The task is to pick from 9 crystals that contain copper the one whose elastic constant C12 is 36.51 GPa, to within 3.00 GPa. Each candidate in turn is calculated with PBE+D3(BJ), using VASP.

The table below shows the formation energy of each candidate, as found in earlier calculations.

```
candidate  structure  formation energy (eV/atom)
GaCuO2          P4mm                       −0.74
CuBr2         P4/mmm                       −0.19
CuO         P4_2/mmc                       −0.56
CuSnO2          I4mm                       −0.88
CuCl2         P4/mmm                       −0.31
Cu2ICl          P4mm                       −0.31
CuSnO2          P4mm                       −0.82
CuI2          P4/mmm                       −0.08
CuAsPCl         P3m1                       −0.16
```

Among crystals that contain copper, those with a higher formation energy mostly have a lower elastic constant C12, according to earlier results. The search follows this. First comes CuO, with a result of 79.31 GPa. This lies above the target. We move to a higher formation energy and pick CuBr2 (−0.19 eV/atom). It gives 39.77 GPa. A straight line through the last two results puts the target at a formation energy of about −0.16 eV/atom. The closest remaining candidate is CuAsPCl, at −0.16 eV/atom. It gives 37.14 GPa. This crystal fits. No further candidate is needed.